We now ask which of 13 crystals that contain titanium has a Fermi velocity of 6.77 ×10⁵ m/s, within 0.10 ×10⁵ m/s. The Fermi velocity is calculated with revPBE in VASP, one candidate at a time.

The following table gives the volume per atom for each candidate, as obtained in earlier calculations.

\begin{tabular}{lrr}
\hline
candidate & structure & volume per atom (Å³) \\
\hline
TiSnC2 & R-3m & 12.11 \\
TiSi & Cmmm & 14.82 \\
Ti3Sn & Cu3Au type & 18.42 \\
TiN & rock salt & 9.75 \\
TiMn2Mo & Heusler & 13.30 \\
TiCo2Mo & Heusler & 13.68 \\
Ti2Pd & I4/mmm & 16.49 \\
TiCr2Mo & Heusler & 13.84 \\
TiC & rock salt & 10.33 \\
TiTa & Cmmm & 17.97 \\
TiAgS2 & R3m & 18.30 \\
TiMo & CsCl type & 16.09 \\
TiRe2Mo & Heusler & 15.38 \\
\hline
\end{tabular}

In earlier results for crystals that contain titanium, crystals whose volume per atom is larger mostly have a Fermi velocity that is lower. This gives us a reasonable order in which to try the candidates. For Ti2Pd, the first crystal we calculate, the Fermi velocity is 3.91 ×10⁵ m/s. This is too low, so we turn to a crystal with a smaller volume per atom: TiN, whose volume per atom is 9.75 Å³. It gives 6.79 ×10⁵ m/s. Since this falls within the tolerance, this crystal is the answer, found after two runs.